**A wanted minimum direct gap among crystals of space group C2/m: search notes**

Target: a minimum direct gap of 1.056 eV (tolerance 0.080 eV) among 11 crystals of space group C2/m. I run PBE in Quantum ESPRESSO 7.5 on one candidate after another. Earlier calculations give the following mean nearest-neighbour distance for the candidates:

```
candidate   mean nearest-neighbour distance (Å)
Ge6Te3Se2S                                2.838
YSc2Al2N5                                 2.142
BaSn2PbS4                                 2.872
ScAlCu2O4                                 1.896
LuInO3                                    2.125
Y4AlN5                                    2.335
TiSi3O8                                   1.798
TiZn2SnO6                                 1.956
Si                                        2.349
Y4PClO4                                   2.357
Li2AlGaO4                                 1.989
```

In earlier results for crystals of space group C2/m, mean nearest-neighbour distances and minimum direct gaps mostly move in opposite directions, a larger mean nearest-neighbour distance with a smaller minimum direct gap. That guides which candidate I try. I start with Y4PClO4: 0.744 eV. Too low. I switch to a smaller mean nearest-neighbour distance, choosing Y4AlN5 at 2.335 Å: 1.074 eV. That is within tolerance: Y4AlN5 gives 1.074 eV. Total: two runs.